The biaxial strain in the (001) plane is varied until the minimum direct gap of RbCaInP2 (P-4m2) comes to 1.51 eV, within 0.02 eV. The runs use G0W0@PBE in ABINIT. The crystal structures were relaxed beforehand with PBEsol. A run can be set up at -2.4, -1.2, 0, +1.2 and +2.4 %, but not at any other setting.

The first run, at 0 %, gives 1.72 eV. The value lies above the target. Since the direction is not yet known, a second run follows at -1.2 %. It gives 1.80 eV. A straight line through the last two points crosses the target at about +3.1 %. Of the available settings, +2.4 % is nearest. It gives 1.52 eV. This result is close enough to the target, so no further run is needed.